**Finding the strain along [110] under uniaxial stress that gives Ir (fcc) a set volume per atom**

The aim is to find the strain along [110] under uniaxial stress that gives Ir (fcc) a volume per atom of 13.88 Å³, to within 0.01 Å³. We run calculations with LDA in SIESTA 5.4.2 to find it. Only the following settings are possible for the runs: -0.8, 0, +0.8 and +1.6 %.

The first result, at 0 %, is 13.76 Å³. The result was too low, so the setting had to change. From physics, stretching a crystal usually gives it more volume. This points to +0.8 %, which gave 13.82 Å³. A straight line through the last two runs reaches the target at about +1.60 %. The nearest setting we can use is +1.6 %. It gives 13.88 Å³. So the target of 13.88 Å³ is met within the tolerance. It took three runs.